The volume per atom of Pb2SeS (R-3m) is to be brought to 28.440 Å³, within 0.010 Å³, by adjusting the strain along [1-100] under uniaxial stress. All runs use PET-OMat-S in UPET. Only the settings -0.8, 0, +0.8 and +1.6 % are accessible to the calculations.

Starting at +0.8 %, the value obtained is 28.589 Å³.

At this stage the result is too high. It is known that stretching a crystal usually gives it more volume. The search therefore moves to -0.8 %, where the value is 28.443 Å³. This lies within the tolerance, and the search ends here.